Using ABINIT and WC, we sought the biaxial strain in the (0001) plane at which the volume per atom of BaTiO3 (R3m) comes to 13.4 Å³, with a tolerance of 0.1 Å³. The possible settings are -3, -1.5, 0, +1.5 and +3 %, and no others.

A first calculation at 0 % yields 12.8 Å³. So far the result is too low, and stretching a crystal usually gives it more volume. The search therefore moves to +3 %, with 13.5 Å³. The target, 13.4 Å³, is met within tolerance, and the search ends. By interpolation, the value 13.4 Å³ itself lies at about +2.57 %.